**A search among crystals that contain tantalum for a prescribed density**

Among 10 crystals that contain tantalum, a crystal is sought whose density equals 11.37 g/cm³ to within 0.30 g/cm³. Candidates are calculated one after the other with PBEsol in the unnamed plane-wave code.

Prior to the search, the mean atomic mass of each candidate is known. These values are given below.

| candidate | structure | mean atomic mass (u) |
|---|---|---|
| Ta4O | P4/mmm | 148 |
| TaF3 | ReO3 type | 59 |
| LiTaO3 | P4/mbm | 47 |
| Ta5N6 | P6_3/mcm | 90 |
| TaTe | Imm2 | 154 |
| TaVN2 | P4/mmm | 65 |
| YTaN3 | R3c | 62 |
| LaTaO4 | Cmc2_1 | 64 |
| TaP | P-6m2 | 106 |
| Ta2Si | CdI2 type | 130 |

Within crystals that contain tantalum, earlier results show a higher density mostly accompanying a higher mean atomic mass, which guides the selection. For Ta2Si, the first candidate, the calculated density is 12.58 g/cm³. Since the value is too high, a candidate with a lower mean atomic mass follows, namely TaP with 106 u. The calculation gives 11.37 g/cm³. The search is complete, since this crystal meets the target, 11.37 g/cm³.